Calculations with VASP 6.6.1 at the r2SCAN level are used to find the biaxial strain in the (0001) plane at which Si4GeSn3 (P3m1) has a mean nearest-neighbour distance of 2.485 Å ± 0.002 Å. No runs are provided outside the set -1.6, -0.8, 0, +0.8 and +1.6 %.

The search starts at -0.8 %, which gives 2.496 Å.

-1.6 % is chosen next. The value so far is too high, and stretching a crystal usually moves its atoms apart. The run with -1.6 % gives 2.486 Å.

This value meets the target within the tolerance, and the search is finished after two runs.